Using rSCAN in GPAW, the band gap was calculated for one candidate at a time, to find which of 15 crystals of four elements reaches 1.01 eV, within 0.10 eV. The crystal structures were relaxed beforehand with r2SCAN, a different method from the one used for the values here.

Below are the candidates with their mean atomic mass, a property known in advance.

| candidate | mean atomic mass (u) |
|---|---|
| CdCu2SnSe4 (I-42m) | 84.3 |
| HfTiSn2O8 (Imm2) | 49.3 |
| MgIn4CdSe8 (F-43m) | 87.7 |
| NaTi2BiO6 (P4/mmm) | 42.4 |
| Al3BiSbAs (P3m1) | 81.1 |
| Si2GeSnO8 (C2) | 31.3 |
| Al6GaAs6N (Cm) | 49.7 |
| SrGaGeH (P3m1) | 57.7 |
| Cu4SiGeTe6 (Cm) | 93.4 |
| Al2CuAsSe2 (I-4m2) | 58.4 |
| K2CuSbBr6 (Fm-3m) | 74.3 |
| Lu2BeP2S (P-6m2) | 75.5 |
| Al3SbAsP (P3m1) | 51.4 |
| NbPb2BiO6 (Amm2) | 81.2 |
| HfNbW2Mo4 (P4/mmm) | 127.9 |

The choice is guided by earlier results for crystals of four elements. In these, crystals with a higher mean atomic mass mostly have a smaller band gap.

The first candidate is NbPb2BiO6, whose band gap comes out at 1.93 eV.

Too high, so we looked for a higher mean atomic mass. The choice is MgIn4CdSe8, whose mean atomic mass is 87.7 u, and the result is 1.02 eV.

This crystal meets the target of 1.01 eV and is the one we wanted. The search took two runs.